Calculations with MEAM, run in LAMMPS, are used to find the pressure that gives AlN (wurtzite) a volume per atom of 10.13 Å³ within 0.04 Å³. Calculations are possible at 0, 2.5, 5 and 10 GPa and at no other settings.

The search begins at 5 GPa, with a result of 10.23 Å³.

It is known that pressure lowers the volume per atom. With the current value too high, this points to 10 GPa as the next setting, which gives 10.05 Å³.

Since 5 GPa and 10 GPa are neighbours among the available settings and bracket the target of 10.13 Å³ without either meeting the tolerance, no suitable setting exists. The better of the pair is 10 GPa, which gives 10.05 Å³. A linear fit between the two results puts the crossing at about 7.8 GPa.